The volume per atom of GaInAsP (P3m1) depends on the biaxial strain in the (0001) plane. We look for the biaxial strain in the (0001) plane that gives 25.7 Å³, within 0.1 Å³. For this we run PBE calculations in CP2K 2026.2. Only a fixed set of settings is available. These are 0, +1, +2 and +3 %.

We start at 0 %. The result is 25.3 Å³.

Our value is too low. It is known that stretching a crystal usually gives it more volume. This points to +1 % as the next setting. With +1 %, the value is 25.7 Å³. This value is close enough to the target. No further runs are needed.